YSc2N3 (I4/mmm): finding the biaxial strain in the (001) plane for a given density

Search for the biaxial strain in the (001) plane that brings the density of YSc2N3 (I4/mmm) to 4.84 g/cm³, within 0.01 g/cm³. The values are calculated with PBEsol in VASP. The set of possible settings is fixed. It consists of 0, +0.8, +1.6 and +2.4 %.

At 0 %, the first run gives 4.96 g/cm³. Because stretching a crystal usually lowers its density and the current value is too high, the next setting to try is +1.6 %. This yields 4.84 g/cm³. The target was 4.84 g/cm³. This result is within the tolerance, so the search ends.